**Setting the in-plane stress of Si3GeO8 (Immm) by varying the biaxial strain in the (001) plane**

At what biaxial strain in the (001) plane does the in-plane stress of Si3GeO8 (Immm) reach 11.4 GPa, to within 1.0 GPa? We answer this with PET-MAD-S 1.6 calculations in UPET. Since calculations could be done at -1.5, -0.75, +0.75 and +1.5 % only, the question must be answered among these values.

A first calculation at −1.5 % yields −13.2 GPa. At present the result is too low. We know that more stretching needs more tensile stress, and this points towards +0.75 %. That setting gives 5.9 GPa.

The linear estimate from the last two runs is about +1.40 %. The nearest setting we can use is +1.5 %, giving 11.4 GPa. This is within the tolerance, so the search ends here.